Which of the 11 crystals of space group I-42d reaches a band gap of 0.465 eV, within 0.090 eV? The candidates are calculated in turn with MS2, using GPAW. The crystal structures had been relaxed with PBE before these calculations. The following table gives the known mean atomic mass of every candidate.

| candidate | mean atomic mass (u) |
|---|---|
| LiAlTe2 | 72.28 |
| GeSiC2 | 31.18 |
| SiPbC2 | 64.83 |
| AlAgTe2 | 97.51 |
| AlCuTe2 | 86.43 |
| LiInTe2 | 94.24 |
| GaCuTe2 | 97.12 |
| LiGaS2 | 35.20 |
| SiSnC2 | 42.70 |
| LiGaTe2 | 82.97 |
| GaAgTe2 | 108.20 |

The choice is guided by earlier results for crystals of space group I-42d, which show that those with a higher mean atomic mass mostly have a smaller band gap. We begin with AlCuTe2, which gives 1.419 eV. The value is above the target, which points to a higher mean atomic mass. Accordingly, AlAgTe2 (mean atomic mass 97.51 u) is calculated and gives 1.459 eV. Against expectation, the result for AlAgTe2 is further from the target than before. Other factors besides the mean atomic mass must play a role. We continue. Since the value lies above the target, GaAgTe2 follows, with its higher mean atomic mass of 108.20 u. It yields 0.412 eV. The result falls within the tolerance, and the search among the crystals stops here after three runs.